Tuning the mean nearest-neighbour distance of CdCuS2 (P-4m2) by pressure

This run series determines the pressure at which the mean nearest-neighbour distance of CdCuS2 (P-4m2) reaches 2.307 Å, within 0.003 Å. Each run is a PBE calculation in Quantum ESPRESSO. The available settings are limited to 0, 2, 4 and 6 GPa.

The first run is at 0 GPa. It gives 2.357 Å. The value so far is too high. Since pressure usually brings the atoms closer together, the next setting is taken from the side this points to. That setting is 4 GPa. It gives 2.314 Å. The value approached the target but did not reach it. The setting is moved further, to 6 GPa. There the value is 2.297 Å. The results for the neighbouring settings 4 GPa and 6 GPa enclose the target of 2.307 Å. Both lie outside the tolerance. The workflow reports 4 GPa as the closest, with 2.314 Å. A straight line through the two results crosses the target at about 4.8 GPa.

The following table summarizes every run. Rows follow the order in which the runs were made.

```
pressure (GPa),mean nearest-neighbour distance (Å)
0,2.357
4,2.314
6,2.297
```